## The pressure at which VGaPb2O6 (P4/mmm) reaches a target mean nearest-neighbour distance

We look for the pressure at which the mean nearest-neighbour distance of VGaPb2O6 (P4/mmm) reaches 2.0400 Å within 0.0020 Å, and answer this with PBE calculations in Quantum ESPRESSO 7.5. Calculations are possible at 0, 4, 8 and 12 GPa and at no intermediate or further settings.

A first calculation at 0 GPa gives 2.0674 Å.
The value so far is too high. Since pressure usually brings the atoms closer together, the next run moves to 4 GPa, which gives 2.0537 Å.
From a linear estimate through the last two runs, the target lies at about 8.0 GPa. The closest setting we can use is 8 GPa, which gives 2.0413 Å.
The result meets the target within the tolerance, and the search stops after three runs.